Search over biaxial strain in the (001) plane for a target maximum zone-centre phonon frequency without LO shift of NaBr (rock salt)

Target: maximum zone-centre phonon frequency without LO shift of NaBr (rock salt) equal to 168 cm⁻¹ (tolerance 2 cm⁻¹). Varied: biaxial strain in the (001) plane. Method: PBEsol, VASP. Runs exist for -3.6, -2.4, -1.2 and 0 % only. Other settings are not covered.

Run 1: 0 %, result 137 cm⁻¹. After the first run, at a boundary setting, the value fell short of the target. The search continues on the one remaining side with -1.2 %, which yields 152 cm⁻¹.

Fitting a straight line to the last two results puts the target near -2.5 %. The run at -2.4 %, the closest available setting, gives 167 cm⁻¹. This is within the tolerance, and the search ends.

For reference, the complete list of runs follows, ordered by time of execution.

```
strain (%)  max. phonon at Γ, no LO shift (cm⁻¹)
0                                            137
-1.2                                         152
-2.4                                         167
```